**Mean nearest-neighbour distance of YSb (rock salt) as a function of thickness of a film with (001) faces**

We search for the thickness of a film with (001) faces that brings the mean nearest-neighbour distance of YSb (rock salt) to 3.0706 Å within 0.0010 Å, using PBE in VASP. The setup permits calculations at 9.3, 12.4, 15.5 and 18.6 Å and at no other settings.

The first run, at 15.5 Å, gives 3.0612 Å. Too low. Since one point does not fix the direction, a second run at 18.6 Å follows and yields 3.0700 Å. That result meets the tolerance, and the search ends after two runs.